## Biaxial strain in the (0001) plane needed for a target in-plane stress in Al3Cu2 (P-3m1)

At which biaxial strain in the (0001) plane does the in-plane stress of Al3Cu2 (P-3m1) reach -2.019 GPa, within 0.400 GPa? Calculations with PET-OMat-S in UPET answer this. The data set covers -1.6, -0.8, +0.8 and +1.6 % and no other settings.

Run 1 is at -1.6 %. The result is -3.856 GPa. The last value was too low. It is known that more stretching needs more tensile stress. The next run therefore uses +0.8 %, and the result is 1.693 GPa.

The last two runs give a linear estimate of about -0.81 %. The next run is at -0.8 %, the nearest available setting. It gives -1.876 GPa. That is within the tolerance. In total the search took three runs.

Below is the full list of runs, in the order they were made.

| strain (%) | in-plane stress (GPa) |
|---|---|
| -1.6 | -3.856 |
| 0.8 | 1.693 |
| -0.8 | -1.876 |